## A hunt through crystals that contain tin for a given minimum direct gap

We have 14 crystals that contain tin and want one with a minimum direct gap of 1.950 eV, give or take 0.050 eV. Each candidate gets its own rev-vdW-DF2 calculation in VASP. The structures come from an earlier relaxation with PBE+D3(BJ).

The following table gives the known mean atomic mass of each candidate.

```
candidate  structure  mean atomic mass (u)
SnPbO3          Cmcm                  74.8
ZnSnO2          P4mm                  54.0
HfSn2SeS5         Cm                  72.8
PtSnSe2S2       P2/m                  89.3
CdSnO2          P4mm                  65.8
Sn4Se5S3          Pm                  80.5
SnS2       CdI2 type                  60.9
HfSnSe4        P-3m1                 102.2
ZrHfSnS6        P3m1                  64.5
SnSe2           Ibam                  92.2
Sn2Se3S           Pm                  84.4
BaSnF4        P4/nmm                  55.3
MgSnO2          P4mm                  43.8
SnSeS           P3m1                  76.6
```

In earlier results for crystals that contain tin, candidates whose mean atomic mass is higher mostly have a minimum direct gap that is smaller. This guides which one the search tries. The first candidate is CdSnO2, and its minimum direct gap comes out at 1.078 eV. To raise the value, we try ZnSnO2, with a mean atomic mass of 54.0 u, which is lower. It returns 1.818 eV. Since the value lies below the target, we choose MgSnO2 for its lower mean atomic mass, 43.8 u. Its result is 1.936 eV. This is the crystal the search is after, found after three runs.